# Tuning the lattice parameter a of Sn3Pb5Se8 (P2/m) by pressure

Using UPET with PET-OMat-S, we search for the pressure giving Sn3Pb5Se8 (P2/m) a lattice parameter a of 8.547 Å, within 0.010 Å. Only the settings 0, 1.5, 3 and 6 GPa are available for runs.

At 0 GPa, the first result is 8.712 Å. So far the result is too high. Given that pressure usually shortens the lattice parameters, 1.5 GPa is the natural next step, and it gives 8.627 Å. Drawing a straight line through the last two points puts the target near 2.9 GPa. We run the closest available setting, 3 GPa, and get 8.548 Å. That is close enough to the target of 8.547 Å, and the search stops here.